At which biaxial strain in the (110) plane does MgZnO2 (P4/mmm) attain an isotopically pure lattice thermal conductivity at 300 K of 13.94 W/(m K), within a tolerance of 0.30 W/(m K)? Calculations with PBEsol in VASP are used to answer this. Runs can be carried out at 0, +0.8, +1.6 and +2.4 % only.

A first calculation is carried out at 0 %. It gives 18.17 W/(m K). With the first run placed at the limit of the range and its value above the target, the choice of direction is fixed. The workflow proceeds to +0.8 %, for which the result is 15.83 W/(m K).

The straight line through the two latest results crosses the target at about +1.45 %. Accordingly, the next run is made at +1.6 %, the closest available setting. It gives 13.78 W/(m K). The deviation from 13.94 W/(m K) is within the tolerance. The search is therefore complete after three runs.

The runs described above are listed below in the order in which they were performed.

| strain (%) | lattice thermal conductivity at 300 K, single isotopes (W/(m K)) |
|---|---|
| 0 | 18.17 |
| 0.8 | 15.83 |
| 1.6 | 13.78 |